# Setting the transverse strain of CoNiPt2Ge4 (Pm) through the strain along [100] under uniaxial stress

Runs with r2SCAN in VASP are to find the strain along [100] under uniaxial stress at which the transverse strain of CoNiPt2Ge4 (Pm) is −0.4 %, within 0.1 %. Runs are possible only at -1.6, -0.8, +0.8 and +1.6 %.

Run 1, at +1.6 %, gives −0.6 %. The value is too low. Since a crystal that is stretched in one direction usually shrinks across it, the next setting is +0.8 %, which gives −0.3 %.

This lies within tolerance. No further runs are needed. An interpolation between runs puts exactly −0.4 % at about +1.067 %.